At what pressure does the lattice parameter c of Si5Ge (P3m1) come to 19.070 Å, within 0.010 Å? Calculations with PBE in GPAW 26.7.0 will settle this. The calculations are limited to a fixed set of settings, namely 0, 1, 2, 3 and 4 GPa, and no values in between are available.

We begin at 0 GPa and obtain 19.098 Å. The value so far is too high. Since pressure usually shortens the lattice parameters, the next setting should lie on the side this indicates, and so we take 2 GPa, which gives 18.953 Å.

The target is enclosed by the runs at 0 GPa and 2 GPa. A run at 1 GPa, between the two, gives 19.023 Å. Here the search ends without a match. The settings 0 GPa and 1 GPa are neighbours, and the target of 19.070 Å falls between their results, but neither result lies within the tolerance. The closer of the two is 0 GPa, at 19.098 Å. A straight line between the two results would reach the target at about 0.4 GPa.